In this example we ask which of 14 arsenic-doped crystals that contain sulfur has a maximum gap near the Fermi level of 0.24 eV, within 0.02 eV. The maximum gap near the Fermi level is calculated for one candidate at a time, using PBE+D3(BJ) in VASP.

For each candidate, the change in volume per atom is known from earlier calculations and is shown below.

| candidate | crystal structure | defect | change in volume (%) |
|---|---|---|---|
| WMoSe2S2 | P-6m2 | As-doped, cell of 24 atoms | -0.17 |
| Ga3InS4 | P3m1 | As-doped, cell of 32 atoms | 0.69 |
| WS2 | P6_3/mmc | As-doped, cell of 24 atoms | -0.07 |
| Al8Se7S | P3m1 | As-doped, cell of 64 atoms | -0.29 |
| W2SeS3 | Pmn2_1 | As-doped, cell of 24 atoms | -0.88 |
| Hf3Se2S4 | Cm | As-doped, cell of 27 atoms | -0.99 |
| ZrHfS4 | P-3m1 | As-doped, +1.5% biaxial strain in the (0001) plane, cell of 24 atoms | -0.81 |
| W2Mo2Se3S5 | P3m1 | As-doped, cell of 36 atoms | -0.60 |
| Mo2Se3S | Pmn2_1 | As-doped, cell of 24 atoms | -1.29 |
| WMo3S8 | Pmm2 | As-doped, cell of 24 atoms | -0.32 |
| SnS2 | P6_3mc | As-doped, cell of 24 atoms | 0.52 |
| Bi2Sb2Se3S3 | R3m | As-doped, cell of 30 atoms | -1.22 |
| GaIn3Se2S2 | P3m1 | As-doped, cell of 32 atoms | -0.73 |
| WMoS4 | R3m | As-doped, +1% biaxial strain in the (0001) plane, cell of 24 atoms | -1.62 |

It helps to know a trend seen in earlier results for arsenic-doped crystals that contain sulfur: a larger change in volume per atom usually comes with a larger maximum gap near the Fermi level. We rely on this trend when picking candidates.

The first candidate is As-doped GaIn3Se2S2, with a calculated maximum gap near the Fermi level of 0.27 eV.

We are above the target, so we look for a smaller change in volume per atom. The choice falls on As-doped ZrHfS4, with -0.81 %, which gives 0.23 eV.

This crystal meets the target within the tolerance, which concludes the search.